Looking among crystals that contain cadmium for one with a given band gap

Out of 10 crystals that contain cadmium, which one has a band gap of 0.6 eV within 0.1 eV? Candidates are calculated one at a time with PBEsol in PySCF 2.15.1 to answer this. The crystal structures were relaxed beforehand with r2SCAN. The mean atomic mass, known beforehand for all candidates, is given in the table below.

| candidate | structure | mean atomic mass (u) |
|---|---|---|
| HgCdTe2 | P4/mmm | 142 |
| CdTe | rock salt | 120 |
| Cd3Se2S | Cmc2_1 | 88 |
| Cd3BiSbAs2 | P-6m2 | 117 |
| CdSe | wurtzite | 96 |
| KCdF3 | cubic perovskite | 42 |
| Cd3BiAs2P | P-6m2 | 104 |
| CdAs2 | I4_122 | 87 |
| Cd3TeSe2 | P3m1 | 104 |
| Cd2TeSe | P-4m2 | 108 |

Earlier results for crystals that contain cadmium show that those with a higher mean atomic mass mostly have a smaller band gap, which helps guide the choice of the next candidate.

Starting with KCdF3, the calculation gives 2.9 eV. As the result lies above the target, the search continues with Cd2TeSe, where the mean atomic mass is higher at 108 u, and obtains 0.3 eV. The value falls short, so the next choice is CdSe, whose mean atomic mass of 96 u is lower. Its result is 0.4 eV. The result is too low, so a crystal whose mean atomic mass is lower comes next. That is Cd3Se2S (88 u), which gives 0.6 eV. Since this meets the target value 0.6 eV, the search is finished.